Find the strain along [11-20] under uniaxial stress at which SiGe (wurtzite) has a density of 4.00 g/cm³, within 0.01 g/cm³. The runs use Tersoff in LAMMPS. The search is restricted to -4.5, -3, -1.5 and 0 %, since no other settings can be run.

A first run at 0 % yields 3.93 g/cm³. Because stretching a crystal usually lowers its density, a result that is too low calls for -3 % next. It gives 4.00 g/cm³. This matches 4.00 g/cm³ within the tolerance, which ends the search.